Searching crystals of three elements for a target mean nearest-neighbour distance

The aim is to find, among 13 crystals of three elements, one with a mean nearest-neighbour distance of 2.49 Å, within 0.03 Å. Candidates are calculated one by one with LDA in SIESTA. The table lists the known mean atomic mass of each candidate.

<table>
<tr><th>candidate</th><th>structure</th><th>mean atomic mass (u)</th></tr>
<tr><td>KNbO3</td><td>Amm2</td><td>36</td></tr>
<tr><td>Sc2AlN3</td><td>C2/m</td><td>26</td></tr>
<tr><td>W3MoO12</td><td>P4mm</td><td>52</td></tr>
<tr><td>Sn4Te7Se</td><td>P3m1</td><td>121</td></tr>
<tr><td>Ag2AuSn</td><td>P3m1</td><td>133</td></tr>
<tr><td>GaIn2As3</td><td>P-3m1</td><td>87</td></tr>
<tr><td>LiZr2Sb3</td><td>P-4m2</td><td>92</td></tr>
<tr><td>ZrBrN</td><td>Pmmn</td><td>62</td></tr>
<tr><td>TiAlCu2</td><td>P4mm</td><td>50</td></tr>
<tr><td>TaNb5P6</td><td>Amm2</td><td>69</td></tr>
<tr><td>YGaN2</td><td>Cm</td><td>47</td></tr>
<tr><td>LiSiPb</td><td>P6_3/mmc</td><td>81</td></tr>
<tr><td>MoSeS</td><td>Pm</td><td>69</td></tr>
</table>

Within crystals of three elements, earlier results indicate that the mean nearest-neighbour distance is mostly larger where the mean atomic mass is higher. This guides which candidate comes next.

Candidate one is KNbO3, at 2.09 Å.

A higher mean atomic mass should raise the result, so TaNb5P6 (69 u) follows and gives 2.51 Å.

This crystal is the one sought, and the search ends.